**Screening crystals of four elements for a set value of bulk modulus**

Among 14 crystals of four elements, one is sought whose bulk modulus equals 43 GPa to within 5 GPa. Candidates are calculated one by one with SevenNet-l3i5+D3(BJ) in SevenNet. Earlier calculations provide the following mean nearest-neighbour distance for the candidates.

| candidate | structure | mean nearest-neighbour distance (Å) |
|---|---|---|
| Mg4ZnCdTe6 | Cm | 2.740 |
| InCu2BSe4 | I-4 | 2.233 |
| GeSnBi4Te8 | Cm | 3.032 |
| MgCdGe2O6 | R3 | 1.941 |
| Ca2TiMnO6 | P4/mmm | 2.053 |
| ZrHfGe2O8 | I-4m2 | 1.819 |
| RbY2AgF8 | P2_1/m | 2.299 |
| ZnAl2SnO6 | P-3m1 | 1.900 |
| Mg8TeSeS6 | Cm | 2.462 |
| In2SiGeO7 | Cm | 1.767 |
| AlInCu2O4 | P2/m | 1.896 |
| Gd3YSc4O12 | Pm | 2.126 |
| YSc2In2N5 | C2/m | 2.270 |
| Ba2TaGaO6 | Fm-3m | 2.184 |

For crystals of four elements, earlier results indicate that the bulk modulus is mostly lower where the mean nearest-neighbour distance is larger. This serves as a guide.

Starting with AlInCu2O4, the result is 159 GPa.

The result exceeds the target. The next candidate should have a larger mean nearest-neighbour distance, and Mg4ZnCdTe6, at 2.740 Å, is chosen. It yields 40 GPa.

The result matches the target of 43 GPa within the tolerance. This crystal is the one looked for.